Finding, among crystals of three elements, a crystal that meets a required band gap

Which of 16 crystals of three elements has a band gap of 0.57 eV, within 0.10 eV? Calculations with RPBE in VASP 6.6.1 answer this, one candidate at a time. Before these calculations were made, the structures had been relaxed with a different method, PBEsol.

Each candidate's mean atomic mass is known beforehand, as the following table shows.

```
candidate,structure,mean atomic mass (u)
Tl3AsSe3,R3m,132
Ta3NbSe10,Pm,102
YNbO4,P4/nbm,41
ZrHfFe4,P-6m2,82
Na2PtH6,Fm-3m,27
Pb2TeSe,R-3m,155
AlGa2N3,P3m1,35
ZrTiO4,P-4m2,34
Co2Cu2Ag,C2/m,71
ScAlO3,R3c,24
Hf4CoIr7,C2/m,177
LuCoRh,Imma,112
VSiC2,P3m1,26
Ga4GeSn3,I-42m,88
SiGeSn2,R3m,85
Ti2Sb2O7,Fd-3m,41
```

Earlier results for crystals of three elements show that those with a higher mean atomic mass mostly have a smaller band gap. This guides the choice among the candidates.

A first calculation, for Na2PtH6, gives 3.71 eV. As the last result is too high, we move to Tl3AsSe3, whose mean atomic mass is higher at 132 u, and obtain 0.41 eV. A straight line through the last two results puts the target at a mean atomic mass of about 127 u. Of the candidates left, LuCoRh comes nearest, with 112 u, and it gives 0.00 eV. The result for LuCoRh has moved away from the target, against the rule of thumb, so the mean atomic mass cannot be all that counts. The search nevertheless goes on. To raise the result, a crystal with a lower mean atomic mass is chosen, namely Ta3NbSe10 at 102 u, and it yields 0.50 eV. The value lies within the tolerance, so this is the crystal the search was meant to find.